### Searching crystals that contain magnesium for a wanted longitudinal speed of sound

We search 11 crystals that contain magnesium for a longitudinal speed of sound of 5.20 km/s, allowing 0.10 km/s either way. One candidate at a time, the longitudinal speed of sound is calculated with MACE-MPA-0+D3(BJ) in MACE. Here are the values of volume per atom for the candidates, known from earlier calculations.

```
candidate            volume per atom (Å³)
MgIn4CdO8 (F-43m)                    13.6
Mg2Zn2SiSnO8 (Imm2)                  10.8
Mg2CdSeS2 (Cmc2_1)                   24.5
Mg2TiGeO6 (R3)                       10.1
MgZn2Sn3O6 (Pm)                      15.2
MgZn3Si2Ge2O12 (P1)                  11.4
Mg4ZnO5 (C2/m)                        9.4
Mg6SiSn2 (Immm)                      23.4
Mg3ZnSiGeO8 (P3m1)                   10.9
MgZnCdO3 (Cmc2_1)                    13.3
CaMg2As2 (P-3m1)                     22.7
```

When choosing among crystals that contain magnesium, it helps that a larger volume per atom has mostly gone with a lower longitudinal speed of sound in earlier results for such crystals. We let this guide the search. First up is Mg2TiGeO6. Its longitudinal speed of sound is 8.07 km/s. The value lies above the target, so we turn to CaMg2As2, whose volume per atom of 22.7 Å³ is larger. It comes out at 5.59 km/s. Too high. The next candidate should have a larger volume per atom, so we pick Mg2CdSeS2, with 24.5 Å³, and get 4.61 km/s. Joining the last two results with a straight line points to a volume per atom of about 23.4 Å³. Among the remaining crystals, Mg6SiSn2 is closest with 23.4 Å³. It yields 5.24 km/s. This is the crystal that meets the target, found after four runs.